Among 9 crystals of space group Pm, a crystal is sought whose bulk modulus lies within 1.00 GPa of 52.50 GPa. The bulk modulus is obtained candidate by candidate from PET-OMat-S+D3(BJ) calculations in UPET. For each candidate, the volume per atom has been determined in earlier calculations. These values are as follows.

```
candidate      volume per atom (Å³)
Sr2Al3InS8                   23.505
Zr2I3Br3                     33.569
ZnCd3Se3S                    26.156
In4SbAsP2                    28.598
In4TeSe2S                    30.265
WMoSe2S2                     18.714
Bi4Sb4TeSe5S6                26.532
W3MoTe2Se6                   21.231
AlGaIn2Te2Se2                29.611
```

The choice among the candidates draws on earlier results for crystals of space group Pm, in which those with a larger volume per atom mostly have a lower bulk modulus.

The search started from In4TeSe2S, for which the calculated bulk modulus is 25.60 GPa. The result lies below the target. Accordingly, W3MoTe2Se6 was selected, whose volume per atom of 21.231 Å³ is smaller. Its calculation yielded 51.86 GPa. This identifies the crystal sought, and no further candidates need to be examined.